### Finding the thickness of a film with (100) faces that gives WO2 (rutile) a chosen density of states near the Fermi level

This search asks which thickness of a film with (100) faces gives WO2 (rutile) a density of states near the Fermi level of 0.41 states/eV per atom, with a tolerance of 0.01 states/eV per atom. The answer comes from a series of calculations with revPBE in SIESTA. It is important to know that the atomic positions and cell shapes came from an earlier relaxation with PBE. Only 5, 7.5, 10 and 12.5 Å are available as settings for the runs, and any answer must be chosen from among them.

To get started, we calculate at 10 Å and obtain 0.34 states/eV per atom. So far the result is too low. With only one point we do not know which way the setting should move, so a second run at 12.5 Å follows, giving 0.30 states/eV per atom. That change moved the value away from the target. We therefore turn around and try 5 Å, which gives 0.54 states/eV per atom. The target is bracketed by the runs at 5 Å and 10 Å. A run at 7.5 Å, between them, gives 0.41 states/eV per atom. The result lies within the tolerance, which means the search is finished. Reaching 0.41 states/eV per atom took four runs.